Searching crystals of space group Cm that contain selenium for a target minimum direct gap

The minimum direct gap should be 0.684 eV, within 0.060 eV. Candidates: 12 crystals of space group Cm that contain selenium, calculated in turn with HSE06 in VASP 6.6.1. Structures were relaxed beforehand with r2SCAN. Known mean atomic mass of each candidate:

\begin{tabular}{lr}
\hline
candidate & mean atomic mass (u) \\
\hline
HgCdSe2 & 118 \\
TiSn3Se4S4 & 71 \\
In2Se2S & 84 \\
MgCu2SiSe3S & 56 \\
CaCu2SiSeS3 & 46 \\
Ge2TeSe & 88 \\
HfCu2HgSeS3 & 85 \\
Ba4Y2ScSbSe10 & 94 \\
GaAgHg2Se3S & 106 \\
Zr2Hf2SeS7 & 70 \\
Cd4TeSeS2 & 90 \\
Sn8Pb2Te5Se5 & 120 \\
\hline
\end{tabular}

Earlier results for crystals of space group Cm that contain selenium show that those with a higher mean atomic mass mostly have a smaller minimum direct gap. This guides the choice of the next candidate.

Starting with MgCu2SiSe3S: 2.237 eV.

Too high. Ba4Y2ScSbSe10, whose mean atomic mass is 94 u, is higher in mean atomic mass and gives 1.857 eV.

The result is too high. Moving to a higher mean atomic mass, Sn8Pb2Te5Se5 at 120 u gives 0.346 eV.

A linear estimate puts the target at a mean atomic mass of about 114 u. HgCdSe2 comes nearest with 118 u and yields 0.680 eV.

The result is close enough to 0.684 eV, and the search ends with this crystal.